# Screening crystals that contain arsenic for a target density

Among 12 crystals that contain arsenic, the search looks for one whose density comes to 4.190 g/cm³, give or take 0.100 g/cm³, calculating candidates one by one with LDA in CP2K.

Each candidate comes with a known mean atomic mass, collected in the table below.

```
candidate              mean atomic mass (u)
CdGeAs2 (Aem2)                           84
AlGa2Sb2As (P3m1)                        81
Al3SbAsN (P3m1)                          49
GaAs (R-3m)                              72
GaB3As4 (P-43m)                          50
CaSn2BiAs (P3m1)                        112
Sc3AlGa4As8 (Pm)                         65
B8AsN7 (Fmm2)                            16
Ge2SnAs (Pmm2)                           85
ZrCoAs (half-Heusler)                    75
Al5SbAs2P2 (Imm2)                        47
Ca3Ag3As2P (P-6)                         69
```

In earlier calculations on crystals that contain arsenic, a higher mean atomic mass has mostly been accompanied by a higher density, which gives the search a sensible direction.

To start with, GaB3As4 is calculated and gives 5.442 g/cm³.

Being too high, the result points towards a lower mean atomic mass, so B8AsN7 is tried next. Its mean atomic mass is 16 u, and it yields 2.764 g/cm³.

Being too low, the result points towards a higher mean atomic mass, so Al5SbAs2P2 is tried next. Its mean atomic mass is 47 u, and it yields 3.465 g/cm³.

The result falls short, which calls for a crystal with a higher mean atomic mass. The choice falls on Al3SbAsN, at 49 u, and the calculation gives 4.133 g/cm³.

The search ends with Al3SbAsN, which gives 4.133 g/cm³, close enough to 4.190 g/cm³, after four runs in all.